Searching crystals of space group Pmn2_1 for a wanted volume per atom

Our aim was to find a candidate among 14 crystals of space group Pmn2_1 with a volume per atom within 0.3 Å³ of 12.6 Å³. The calculations were done one crystal at a time in the chgnet package with CHGNet 0.3.0.

We already have the mean atomic mass for all candidates. It is given in the following table.

```
candidate  mean atomic mass (u)
MnCoB2                     33.9
TaVO5                      44.6
TiCrO4                     27.3
GeSnO4                     42.6
CoNiSiGe                   54.6
TiGeO4                     30.7
CuAg2Sn                    99.5
HfTiO4                     48.4
SnSiO4                     35.1
NiPtSiGe                   88.6
NiPdSiGe                   66.5
TiVO4                      27.1
HfSnO4                     60.2
GaInP2                     61.6
```

Earlier results for crystals of space group Pmn2_1 show that those with a higher mean atomic mass mostly have a larger volume per atom. We used this to guide which candidate to try.

We started with NiPtSiGe, which gives 14.6 Å³. The value is above the target, so we picked NiPdSiGe, which has a lower mean atomic mass (66.5 u). Its result is 14.4 Å³. The result is too high. CoNiSiGe, with a mean atomic mass of 54.6 u, is a candidate with a lower mean atomic mass, and it gives 12.7 Å³. CoNiSiGe gives 12.7 Å³, which meets the target. Altogether this took three runs.